The aim is to find the pressure for which W2MoSi6 (C222) has a lattice parameter b of 7.9045 Å, to within 0.0050 Å. Calculations with PBEsol, carried out in VASP, serve this purpose. For this purpose, computations are limited to the values 0, 2.5, 5 and 10 GPa.

An initial calculation at 0 GPa yields 7.9333 Å. The result so far is too high. The relation that pressure usually shortens the lattice parameters determines the side on which the search continues, and the calculation at 2.5 GPa yields 7.9052 Å. The result is therefore close enough to the target of 7.9045 Å, and the search ends after two runs.